# Searching crystals of three elements for a chosen mean nearest-neighbour distance

The task is to find a crystal with a mean nearest-neighbour distance of 1.6660 Å, within 0.0300 Å. There are 12 crystals of three elements to choose from. We calculate them one by one with GFN1-xTB in tblite.

For each candidate we already know the mean atomic mass:

```
candidate	mean atomic mass (u)
Al4As3P (Cm)	45.46
Al4GaAs5 (Cm)	55.23
Si3PbC4 (P3m1)	42.44
Al2AsP (Ima2)	39.96
GaB3P4 (P-43m)	28.26
In4As3P (R3m)	89.38
B3PN2 (I-4m2)	15.24
Co3PtSi4 (R3)	60.53
Ga3InO6 (Cm)	42.00
B3As2N (P3m1)	32.71
Ga5BAs6 (P3m1)	67.41
Si4Ge5Sn (R3m)	59.42
```

We choose the next candidate with a rule from earlier results. For crystals of three elements, the mean nearest-neighbour distance is mostly larger when the mean atomic mass is higher. Our first choice is B3As2N. The calculated mean nearest-neighbour distance is 1.8295 Å. This lies above the target. So we move to a lower mean atomic mass. GaB3P4 has 28.26 u and gives 2.0967 Å. This goes against our guide. The result for GaB3P4 is further from the target. Clearly the mean atomic mass does not decide everything. The search goes on. A crystal with a lower mean atomic mass was needed after this high value, and B3PN2, at 15.24 u, was calculated, giving 1.6835 Å. This is the crystal we want. It took three runs to find it.